Candidate search for a specified ionisation energy among films that contain germanium

This search looked for a crystal among 13 films that contain germanium whose ionisation energy was 5.14 eV to within 0.10 eV. Each candidate was calculated separately with PBE in CP2K. Before these calculations, the structures had been relaxed with PBEsol.

The following values of band gap, one per candidate, came from earlier calculations.

| candidate | crystal structure | film | band gap (eV) |
|---|---|---|---|
| Zn2GeO4(110) | I-42d | 12.6 Å | 2.06 |
| SiGe3(11-20) | P3m1 | 5.9 Å, H-capped | 2.01 |
| GeO2(100) | P4_2/mnm | 6.6 Å | 2.19 |
| Ge5Te3S2(010) | Cm | 4.0 Å | 1.45 |
| SiGe2(11-20) | P3m1 | 5.9 Å, H-capped | 1.50 |
| SiGe2Sn(11-20) | P3m1 | 8.2 Å, H-capped | 1.28 |
| GeSn2Te2S(11-20) | P3m1 | 6.3 Å | 0.35 |
| Ge2TeSe(11-20) | R3m | 8.1 Å | 0.63 |
| Pt2GeCO2(010) | Pc | 10.8 Å | 0.52 |
| Ge2N2O(010) | Cc | 8.1 Å | 1.76 |
| MgGeN2(11-20) | R-3m | 5.9 Å | 0.75 |
| GeSnTeSe(010) | Cm | 10.4 Å | 0.53 |
| Ge2SnC3(010) | Imm2 | 10.0 Å, H-capped | 1.95 |

Earlier results for films that contain germanium showed that those with a larger band gap mostly had a higher ionisation energy. This guided the choice of candidates. For the first candidate, MgGeN2(11-20), the calculated ionisation energy was 4.49 eV. Being too low, the value called for a crystal with a larger band gap. SiGe2Sn(11-20), at 1.28 eV, was chosen and gave 4.76 eV. A straight line through the last two results put the target at a band gap of about 2.03 eV. Of the remaining candidates, SiGe3(11-20) came nearest, with 2.01 eV, and it gave 5.08 eV. The tolerance was met with this crystal, and the search ended.